Search among crystals of space group P3m1 for a target minimum direct gap

Which of 11 crystals of space group P3m1 has a minimum direct gap of 2.169 eV, within 0.200 eV? Candidates were calculated one at a time with G0W0@PBE in VASP. These calculations used structures relaxed previously with r2SCAN.

Known values of the mean atomic mass for the candidates were as follows:

```
candidate   mean atomic mass (u)
HgPbTe2                   165.75
AlGaBN3                    24.92
AlIn3N4                    53.43
Zn2Hg2SeS3                 88.39
AlBP2                      24.93
AlGa2AsP2                  50.55
MgGeN2                     31.24
Al2InBP4                   37.94
GaBN2                      27.14
Al2AsP                     39.96
Mg3HgSe2S2                 61.95
```

The choice was guided by earlier results for crystals of space group P3m1, in which a higher mean atomic mass mostly went with a smaller minimum direct gap. For Mg3HgSe2S2, the first candidate, the minimum direct gap came out as 1.929 eV. This was too low, so a crystal with a lower mean atomic mass came next: AlIn3N4, whose mean atomic mass was 53.43 u. It gave 0.702 eV. Against the rule of thumb, AlIn3N4 took the result further from the target. The mean atomic mass was clearly not the only factor, and the search continued. Being too low, the result pointed to a lower mean atomic mass. AlBP2 (24.93 u) was calculated next and gave 2.086 eV. Its result matched 2.169 eV within the tolerance, which made it the crystal looked for.